## Locating a crystal with a specified isotopically pure lattice thermal conductivity at 300 K among crystals of three elements

Among 13 crystals of three elements, a crystal with an isotopically pure lattice thermal conductivity at 300 K of 10.4 W/(m K), within 2.0 W/(m K), was sought. Candidates were calculated one after another with PBEsol in VASP. Values of the Debye temperature for all candidates came from earlier calculations and are shown below.

```
candidate              elastic Debye temperature (K)
ZrNiSn (half-Heusler)                         394.31
TiCoBi (half-Heusler)                         314.06
SrCaS2 (P4/mmm)                               385.99
AlBP2 (P3m1)                                  685.76
BaLiAs (P-6m2)                                255.52
Sr2PBr (R-3m)                                 242.47
GaAl3As4 (P-43m)                              365.64
MgCd2S3 (Imm2)                                245.07
B4PN3 (P-43m)                                1514.87
ScAlAs2 (P3m1)                                213.75
ZnBeS2 (Pmc2_1)                               474.37
Cd4TeSe3 (P-43m)                              173.97
Sr2BrN (R-3m)                                 291.13
```

For crystals of three elements, a higher Debye temperature had mostly coincided with a higher isotopically pure lattice thermal conductivity at 300 K in earlier results, so candidates were selected with this in mind.

1. For the first candidate, GaAl3As4, the calculation gave an isotopically pure lattice thermal conductivity at 300 K of 39.1 W/(m K).
2. To bring the value down, the search moved to a lower Debye temperature: ScAlAs2, with 213.75 K, gave 5.1 W/(m K).
3. A straight line through the last two results placed the target at a Debye temperature of about 237.43 K. Of the remaining candidates, Sr2PBr came nearest, with 242.47 K, and gave 1.9 W/(m K).
4. With Sr2PBr, the value moved further from the target, against expectation. This indicated that other factors besides the Debye temperature played a part, and the search continued. Since the result was too low, the next candidate was chosen with a higher Debye temperature. This was TiCoBi (314.06 K), which gave 25.1 W/(m K).
5. Since the result was too high, the next candidate was chosen with a lower Debye temperature. This was MgCd2S3 (245.07 K), which gave 9.6 W/(m K).

This was the crystal that had been sought, and the search ended there.